Question: at which thickness of a film with (001) faces does NiAu (C2/m) reach a density of states near the Fermi level of 1.525 states/eV per atom, to within 0.010 states/eV per atom? The answer comes from vdW-DF-C09 calculations run in SIESTA. For the structures, we relied on a prior relaxation with PBEsol. We only have calculations at 4.3, 8.6, 12.9 and 17.1 Å, so those are the settings to choose from.

At 17.1 Å, the first result is 1.277 states/eV per atom.

At the end of the range, the first run gave a value that is too low. That leaves settings on one side only. Next is 12.9 Å, which gives 1.279 states/eV per atom.

Right direction, too small a step. A run further along, at 4.3 Å, comes out at 1.532 states/eV per atom.

That counts as a match for the target, and the search ends here after three runs.